# Which of the crystals of space group P-43m has the wanted maximum instantaneous d-shell moment

9 crystals of space group P-43m. Looking for a maximum instantaneous d-shell moment of 2.5 μB (within 0.1 μB). One calculation per candidate, PBEsol+DMFT in w2dynamics 1.1.5 on the bands of Quantum ESPRESSO 7.5. Crystal structures: relaxed with PBEsol first. The values here were calculated on those. The calculations assume a paramagnet at 600 K.

Each candidate already has a calculated maximum lasting d-shell moment. The values are below.

| candidate | max. lasting moment of a d shell (μB) |
|---|---|
| Zn3CuS4 | 0.1 |
| Mn4Fe7RhSi4 | 2.8 |
| Fe7RhRe4Si4 | 1.4 |
| FeCu3Se4 | 2.4 |
| V4Fe7RhSi4 | 0.7 |
| Mn4Se3S | 4.4 |
| VCu3S4 | 0.0 |
| FeCu3S4 | 2.2 |
| ZnCu3S4 | 0.0 |

We pick using a trend seen before in crystals of space group P-43m. Those with a larger maximum lasting d-shell moment mostly have a larger maximum instantaneous d-shell moment. The trend is not assumed beyond crystals of space group P-43m. First calculation, Zn3CuS4: 0.5 μB. Too low a result points to a larger maximum lasting d-shell moment, and FeCu3Se4, at 2.4 μB, is calculated next, yielding 2.7 μB. Linear estimate: maximum lasting d-shell moment near 2.2 μB. Nearest remaining candidate is FeCu3S4, at 2.2 μB. Got 2.6 μB. This crystal is the one we wanted. Search done after three runs.